Which of 12 crystals of space group Imm2 has an effective hole mass of 1.388 mₑ, within 0.050 mₑ? To answer this, candidates are calculated one after another using PBE in GPAW 26.7.0. Each structure had already been relaxed with PBEsol, and these calculations were performed on the resulting geometries. The candidates and their minimum direct gap, as obtained in earlier calculations, are tabulated below.

```
candidate,minimum direct gap (eV)
AlIn2AsP2,1.074
AlGa2In2N5,0.959
MgZn2Se3,1.739
MgCd2Se3,1.230
BaSrCdO3,0.876
GaB2Sb2As,1.194
AlGaInAs3,0.551
Ge2SnC3,1.625
MgCd2Te3,1.302
Ge2N2O,3.160
Ga2InAs2P,0.395
CaSi6N8,3.576
```

Earlier results for crystals of space group Imm2 show that those with a larger minimum direct gap mostly have a larger effective hole mass, and this guides the choice of candidates.

The search starts with MgZn2Se3, which gives 0.319 mₑ.

The value falls short of the target, so the next candidate should have a larger minimum direct gap. CaSi6N8, at 3.576 eV, gives 1.538 mₑ.

Linear estimate from the last two results: minimum direct gap about 3.350 eV. Closest remaining candidate: Ge2N2O, at 3.160 eV. Result: 1.375 mₑ.

The answer is Ge2N2O, with 1.375 mₑ, found after three runs.